The aim was to find the biaxial strain in the (010) plane for which TaNbIn2O8 (P2) has a minimum direct gap of 3.446 eV, to a tolerance of 0.020 eV. Calculations were carried out with PBEsol in GPAW. Runs are available at -2.4, -1.2, 0, +1.2 and +2.4 % and at no other settings.

We began at 0 %, which yielded 3.543 eV. With the value too high and only one run available, the direction was uncertain, so a second calculation was carried out at -1.2 %. It gave 3.587 eV. The last two results, joined by a straight line, point to about +2.6 %. A calculation at the nearest available setting, +2.4 %, gave 3.299 eV. The results at 0 % and +2.4 % bracket the target. A run at the intermediate setting +1.2 % yielded 3.443 eV. The result is within the tolerance, and no further runs were needed. In total the search took four runs.